Which strain along [11-20] under uniaxial stress gives VB2 (P6/mmm) the wanted maximum zone-centre phonon frequency without LO shift

The goal is the strain along [11-20] under uniaxial stress at which VB2 (P6/mmm) has a maximum zone-centre phonon frequency without LO shift of 935.3 cm⁻¹, to within 1.0 cm⁻¹. Runs use PBEsol in the unnamed plane-wave code. Runs are only possible at the settings -0.75, 0, +0.75 and +1.5 %.

The search begins at 0 %, with a result of 945.1 cm⁻¹. Too high, but one run alone gives no direction. A second run at +1.5 % gives 934.7 cm⁻¹. This meets the target of 935.3 cm⁻¹ within tolerance, and the search ends after two runs in total. An interpolation between the runs puts the exact value of 935.3 cm⁻¹ at about +1.413 %.